### Screening films with (101) faces for a target work function

This section searches 9 films with (101) faces for one with a work function of 4.15 eV, within 0.06 eV, calculating one candidate at a time with LDA in SIESTA. For each candidate, earlier calculations provide the mean nearest-neighbour distance:

| candidate | crystal structure | film | mean nearest-neighbour distance (Å) |
|---|---|---|---|
| ZnPd(101) | – | 9 Å, Zn at the surface | 2.53 |
| AlNi(101) | CsCl type | 12.2 Å | 2.42 |
| PdSi(101) | P4/nmm | 11.3 Å | 2.42 |
| BaRh2As2(101) | I4/mmm | 3.8 Å | 2.55 |
| ZnHgPd2(101) | – | 9 Å, Hg at the surface | 2.56 |
| CuO(101) | P4_2/mmc | 15.1 Å | 1.88 |
| PdPb2(101) | I4/mcm | 11.1 Å | 2.83 |
| MgZnPd2(101) | – | 9 Å, Mg at the surface | 2.56 |
| ZnAuPd2(101) | – | 9 Å, Au at the surface | 2.54 |

Earlier results for films with (101) faces show that those with a larger mean nearest-neighbour distance mostly have a smaller work function. This guides the choice of candidates. The search begins with AlNi(101), which gives 4.80 eV. For PdPb2(101), chosen for its larger mean nearest-neighbour distance of 2.83 Å after a result that was too high, the calculation gives 4.13 eV. The target of 4.15 eV is met within the tolerance by this crystal, and no further candidates are needed.